The question addressed is which of 13 films that contain aluminium reaches a surface energy of 1.452 J/m², within 0.070 J/m². The surface energy is obtained candidate by candidate from EAM calculations in LAMMPS. Values of the mean nearest-neighbour distance from earlier calculations are listed below for all candidates.

```
candidate,crystal structure,film,mean nearest-neighbour distance (Å)
Al5Ag(100),C2/m,14.0 Å,2.8288
TiAl2Cu(100),Imm2,6.8 Å,2.7062
AlCu(11-20),WC type,8.3 Å,2.5495
AlNiCu(11-20),P3m1,5.4 Å,2.5025
Al2Cu3(001),C2/m,8.6 Å,2.5094
TiAl(110),P4/mmm,6.0 Å,2.7946
Al2Cu(111),antifluorite,6.6 Å,2.4361
Al3Ag(001),C2/m,9.6 Å,2.8131
Al6Cu(100),C2/m,16.8 Å,2.6282
Al2CoNi(001),P2_1,9.1 Å,2.3914
AlCo(110),CsCl type,6.0 Å,2.3929
Al3Pt2(0001),P-3m1,10.5 Å,2.5752
Ti2AlCu(001),P2_1/m,7.5 Å,2.6411
```

Among films that contain aluminium, a larger mean nearest-neighbour distance has in earlier results mostly gone with a lower surface energy, and the selection is guided accordingly.

1. The first candidate is AlNiCu(11-20), with a calculated surface energy of 1.538 J/m².
2. Since the result is too high, the search moves to a larger mean nearest-neighbour distance. The candidate Al2Cu3(001), whose mean nearest-neighbour distance is 2.5094 Å, gives 1.558 J/m².
3. Contrary to expectation, the result for Al2Cu3(001) moves away from the target. Since the mean nearest-neighbour distance does not account for everything, the search is continued. As the result exceeds the target, the next candidate should have a larger mean nearest-neighbour distance. AlCu(11-20), at 2.5495 Å, is chosen and yields 1.423 J/m².

Accordingly, this is the crystal sought, and the search is concluded.